One candidate at a time, the elastic constant C33 of 8 crystals of two elements is calculated with r2SCAN in the unnamed code until one lies within 10.00 GPa of 383.18 GPa.

Earlier calculations give the volume per atom of each candidate, as listed below.

| candidate | volume per atom (Å³) |
|---|---|
| PdRu (P-3m1) | 14.230 |
| AuSn (NiAs type) | 23.001 |
| CdO (wurtzite) | 16.249 |
| ZnO (wurtzite) | 11.809 |
| IrRu (P-3m1) | 13.875 |
| InAu (NiAs type) | 22.340 |
| PtSn (NiAs type) | 20.289 |
| AlP (NiAs type) | 15.986 |

Guiding the choice is a trend seen in earlier results for crystals of two elements, where a larger volume per atom mostly goes with a lower elastic constant C33.

A first calculation, for PtSn, yields an elastic constant C33 of 301.31 GPa.

The value lies below the target, so the search turns to a smaller volume per atom and takes CdO, at 16.249 Å³. This gives 92.50 GPa.

The result for CdO moved away from the target, against the rule of thumb, so the volume per atom is not all that counts. The search continues. With the result too low, IrRu is chosen for its smaller volume per atom of 13.875 Å³. It yields 679.99 GPa.

A straight line through the last two results puts the target at a volume per atom of about 15.074 Å³. Of those left, PdRu comes nearest (14.230 Å³), and it gives 390.14 GPa.

Thus the crystal being looked for is found after four runs.